Search over biaxial strain in the (0001) plane for a chosen density of ZnCdTe2 (R3m)

The density of ZnCdTe2 (R3m) was to be brought to 5.80 g/cm³, within 0.01 g/cm³, by choosing the biaxial strain in the (0001) plane. Each run used AM05 in Quantum ESPRESSO. Runs were possible only at -2.25, -1.5, -0.75 and 0 %.

The search started at −1.5 %, which gave 5.85 g/cm³.

The value so far was too high. Since stretching a crystal usually lowers its density, the next run used 0 %, which gave 5.74 g/cm³.

A linear estimate from the last two runs put the target near −0.82 %. The run at −0.75 %, the closest setting available, gave 5.79 g/cm³.

This was close enough to 5.80 g/cm³ to end the search. In total it took three runs.

The table below records every run from this study in the order it was carried out.

```json
[
  {"strain (%)": -1.5, "density (g/cm³)": 5.85},
  {"strain (%)": 0, "density (g/cm³)": 5.74},
  {"strain (%)": -0.75, "density (g/cm³)": 5.79}
]
```